At what biaxial strain in the (001) plane does the volume per atom of BaF2 (fluorite) come to 19.04 Å³ (within 0.03 Å³)? To find out, we ran PBEsol calculations in SIESTA 5.4.2. Only a fixed set of settings is available for runs, namely -3, -2, -1 and 0 %.

The first run, at 0 %, gives 19.43 Å³. Given that stretching a crystal usually gives it more volume, and with the last value too high, the search moves on to -2 %. That run gives 19.03 Å³. This is close enough to the target of 19.04 Å³, which ends the search after two runs.